At which pressure does the mean nearest-neighbour distance of Ce2AlRuO6 (P4/mmm) reach 2.043 Å, give or take 0.002 Å? Calculations with PET-OMat-S in UPET can answer that. The choice is limited to the settings that can actually be calculated, namely 0, 2.5, 5 and 10 GPa.

The first run, at 10 GPa, gives 2.019 Å. Physics gives a clear hint here, since pressure usually brings the atoms closer together. As the value so far is too low, the next step is 2.5 GPa, which yields 2.043 Å. This is close enough to the target of 2.043 Å, and the search stops.